The question addressed was which of 13 crystals of space group P4/mmm that contain oxygen attains a mean nearest-neighbour distance of 2.1481 Å, within 0.0070 Å. The mean nearest-neighbour distance was calculated successively for single candidates, using SevenNet-0 with SevenNet.

The following table lists the candidates together with their known mean atomic mass.

| candidate | mean atomic mass (u) |
|---|---|
| Ca2ZrHfO6 | 44.6 |
| Ba2SO | 80.7 |
| CaOsSO2 | 58.9 |
| RbLiTa2O6 | 55.0 |
| Ca2GaAuO4 | 51.4 |
| Ba3ZrSn2O9 | 59.0 |
| Ba2ZrNbO6 | 55.5 |
| ZrHfPb2O6 | 78.0 |
| LiZr2AlO6 | 31.2 |
| Y2VCrO6 | 37.7 |
| BaHfSnPbO6 | 73.8 |
| LiZr2BiO6 | 49.4 |
| Ti2AlAgO6 | 32.7 |

The selection is guided by earlier results for crystals of space group P4/mmm that contain oxygen, in which a higher mean atomic mass mostly went with a larger mean nearest-neighbour distance.

The search was started with Ba2ZrNbO6. Its mean nearest-neighbour distance was found to be 2.2584 Å.

The value exceeds the target. Accordingly, LiZr2BiO6, whose mean atomic mass is lower at 49.4 u, was calculated next and yielded 2.2319 Å.

A result above the target was obtained, so Y2VCrO6 was selected, having a lower mean atomic mass of 37.7 u. The calculation gave 2.0927 Å.

A linear estimate from the last two results indicated a mean atomic mass of about 42.4 u. The nearest remaining candidate, Ca2ZrHfO6 (44.6 u), yielded 2.2278 Å.

The search was ended without a match. From the results obtained so far and the rule by which the search was guided, the mean atomic mass of the wanted crystal is expected to lie between 37.7 u and 44.6 u, but none of the untried candidates falls in that interval. The closest result was obtained for Y2VCrO6, with 2.0927 Å.